Calculations with PBEsol, run in VASP, were used to find the share of In replaced by Al that brings the lattice parameter a of In4SbAsP2 (Pm) to 6.9845 Å, allowing a deviation of 0.0200 Å. For this question the available runs cover 0, 25, 50, 75 and 100 % only.

Starting at 0 %, the calculation gives 7.4614 Å. Too high at the extreme setting, so the next run moves inward. At 50 % the result is 7.2013 Å.

Taking a straight line through the previous two runs, the target falls at about 92 %, and the closest setting that can be used, 100 %, produces 6.9716 Å. The value is close enough to the target of 6.9845 Å, which ends the search after three runs.